The aim was to identify, among 9 crystals of three elements, a crystal whose heat capacity at 300 K is 24.9 J/(K·mol of atoms) to within 0.4 J/(K·mol of atoms), with each candidate calculated in turn by PBEsol in Quantum ESPRESSO.

For each candidate, the table below gives the volume per atom obtained in earlier calculations.

```
candidate  structure  volume per atom (Å³)
Al2GaN3        I-4m2                  10.8
GaInF6           R-3                  13.3
BPSe4            I-4                  22.2
ScZrRu2       P4/mmm                  16.3
Li2InAu        F-43m                  16.6
Si2N2O        Cmc2_1                  12.0
HfGaNi2      Heusler                  13.5
Sr2TeS        P4/mmm                  31.6
Sc3ZrRu4       Im-3m                  16.1
```

In earlier results for crystals of three elements, crystals with a larger volume per atom mostly had a higher heat capacity at 300 K as well, which guides the selection here.

A first calculation for ScZrRu2 gives 23.9 J/(K·mol of atoms). The value lies below the target, and the next candidate, Li2InAu, has a larger volume per atom of 16.6 Å³. It yields 23.6 J/(K·mol of atoms). For Li2InAu, the result moved away from the target rather than toward it, indicating that more than the volume per atom is at play. With the result below the target, we turned to BPSe4, whose volume per atom of 22.2 Å³ is larger, and found 21.5 J/(K·mol of atoms). The value for BPSe4 departs further from the target, against the expected trend, so the volume per atom is evidently not the only factor. As the result is too low, Sr2TeS was taken next because of its larger volume per atom, 31.6 Å³, and it gives 25.0 J/(K·mol of atoms). With this result, the search has found the crystal it was looking for, after four runs.